### Tuning the transverse strain of CuCl (wurtzite) by varying the strain along [1-100] under uniaxial stress

We sought the strain along [1-100] under uniaxial stress at which the transverse strain of CuCl (wurtzite) reaches 0.740 %, within 0.080 %. The transverse strain was calculated with PW91 in VASP. Only -2, -1, +1 and +2 % are available as settings for the runs.

The first run, at +2 %, gives -0.784 %.

The current result is too low. Because a crystal that is stretched in one direction usually shrinks across it, the search moved to +1 %, which gave -0.384 %.

The linear estimate is -1.8 %. The nearest setting we can use is -2 %. It gives 0.757 %.

The result is close enough to 0.740 %, so no further runs were needed.